This search looks for the biaxial strain in the (0001) plane that gives TiMo3CN3 (P3m1) a mean nearest-neighbour distance of 2.128 Å, allowing 0.001 Å. All runs are done in UPET with PET-OMAD-S. Runs are possible only at the following settings: -1.6, -0.8, 0, +0.8 and +1.6 %.

The search starts at 0 %, which gives 2.140 Å. The current value is too high. Since stretching a crystal usually moves its atoms apart, the next run moves to -1.6 %, which gives 2.128 Å. This is within the tolerance of the target, and the search stops after two runs.